Among 12 crystals that contain cadmium, which has a refractive index of 2.869, within 0.040? To find out, we calculated the refractive index of one candidate at a time with PBEsol in Quantum ESPRESSO 7.5.

From earlier calculations, the minimum direct gap of each candidate is known. We list these values here.

| candidate | structure | minimum direct gap (eV) |
|---|---|---|
| CdTiO3 | R-3 | 3.091 |
| SrCdF4 | P4/nmm | 3.898 |
| Mg3CdF8 | Cmmm | 5.216 |
| Cd3Br4F2 | I4/mmm | 1.698 |
| Ca3CdO4 | Cmmm | 2.884 |
| CdS2 | Pa-3 | 1.329 |
| MgCd2S3 | P3m1 | 1.467 |
| MgCdSeS | P3m1 | 1.604 |
| Al2CdS4 | spinel | 2.508 |
| Mg3CdF8 | C2/m | 5.170 |
| SrCdF4 | R-3m | 4.468 |
| Zn3CdF8 | C2/m | 3.039 |

Earlier results for crystals that contain cadmium show that those with a larger minimum direct gap mostly have a lower refractive index. We use this to guide the choice of candidates.

1. Starting with MgCdSeS, we obtain a refractive index of 2.373.
2. Too low a value calls for a smaller minimum direct gap. The next candidate is CdS2, at 1.329 eV, and it gives 2.861.

This crystal is the one we were looking for, and the search ends here.